The aim of this search is to find which of 14 crystals of space group P-4m2 has an estimated Vickers hardness of 6.60 GPa, within 0.10 GPa. The estimated Vickers hardness is calculated for one candidate at a time with PET-OMAD-S in UPET 0.3.1.

For each candidate, the bulk modulus has been determined in earlier calculations. These values are as follows.

| candidate | bulk modulus (GPa) |
|---|---|
| SiGe2Sn | 59.79 |
| Ga4AsP3 | 74.35 |
| Al2PN | 122.89 |
| Al3GaSb4 | 47.42 |
| Ga3InP4 | 74.07 |
| InBSb2 | 61.94 |
| AlGa3Sb4 | 48.22 |
| SiGe3 | 70.04 |
| Ga2AsP | 71.40 |
| InAlSb2 | 46.39 |
| AlGa2InAs4 | 61.74 |
| Si7Ge8Sn | 71.68 |
| Al4SbP2N | 88.92 |
| Al2Ga2SbAs3 | 59.16 |

The choice among the candidates draws on earlier results for crystals of space group P-4m2, in which those with a higher bulk modulus mostly also have a higher estimated Vickers hardness.

The search started from AlGa3Sb4, for which the calculated estimated Vickers hardness is 4.07 GPa.

Because the result is too low, a candidate with a higher bulk modulus followed, namely Ga4AsP3 with 74.35 GPa. The calculated value is 6.54 GPa.

The result matches the target of 6.60 GPa, so this is the crystal that was looked for.